## SrCaTi2O6 (I-42m): reaching a set volume per atom by adjusting biaxial strain in the (001) plane

The aim of this search is the biaxial strain in the (001) plane that brings the volume per atom of SrCaTi2O6 (I-42m) to 11.04 Å³ within 0.03 Å³. All runs use r2SCAN in the unnamed code. My runs are restricted to -3.6, -2.4, -1.2 and 0 %.

My first calculation was at -2.4 %. The result is 11.20 Å³. The value so far was too high. Since stretching a crystal usually gives it more volume, I moved to -3.6 %, on the side this points to, and obtained 11.03 Å³. This meets the target within the tolerance, so I concluded the search after two runs.